## Biaxial strain in the (0001) plane as a control on the mean nearest-neighbour distance of SiC (R3m)

The task was to find the biaxial strain in the (0001) plane that brought the mean nearest-neighbour distance of SiC (R3m) to 1.8953 Å, within 0.0006 Å. Calculations were done with PBEsol in VASP. The search was limited to the settings for which runs were possible, namely -1.5, -0.75, 0, +0.75 and +1.5 %.

Starting at 0 %, we obtained 1.8859 Å. The result so far was too low. It is known that stretching a crystal usually moves its atoms apart, so +1.5 % was chosen next and gave 1.8951 Å. That result lay close enough to the target of 1.8953 Å, so no further runs were made.